Calculations with r2SCAN in GPAW 26.7.0 are used to find the pressure at which the lattice parameter a of Ag2SnPbO4 (P-6m2) equals 3.89 Å to within 0.01 Å. No settings other than 0, 3, 6, 9 and 12 GPa can be run.

At 0 GPa, the first calculation yields 3.93 Å.
The result so far is too high, and pressure usually shortens the lattice parameters. On that basis the search continues with 3 GPa, which returns 3.89 Å.
That meets the target of 3.89 Å within the set tolerance, so no further runs are needed.